## Locating a crystal with a chosen Debye temperature among crystals of space group F-43m

We look for a crystal among 10 crystals of space group F-43m whose Debye temperature is 242.05 K, to within 10.00 K. Each candidate is calculated separately with PET-OMat-S, using UPET. For every candidate, the mean atomic mass is known beforehand. It is given in the following table.

| candidate | mean atomic mass (u) |
|---|---|
| NbCo4W | 85 |
| AlAgRhRu | 85 |
| CaCr4CoO8 | 31 |
| LuInCuAu | 138 |
| TaW2Mo | 161 |
| LuZnInNi | 103 |
| TiCo4Mo | 63 |
| YScGaAu | 100 |
| Mn4GeS8 | 42 |
| GaFe4S8 | 42 |

Earlier results for crystals of space group F-43m show that those with a higher mean atomic mass mostly have a lower Debye temperature. This guides the choice of the next candidate.

We start with LuInCuAu and obtain a Debye temperature of 184.57 K. The result is below the target. We therefore choose a candidate with a lower mean atomic mass, namely LuZnInNi (103 u), and obtain 237.59 K. Hence this crystal is the one we set out to find, and the search ends.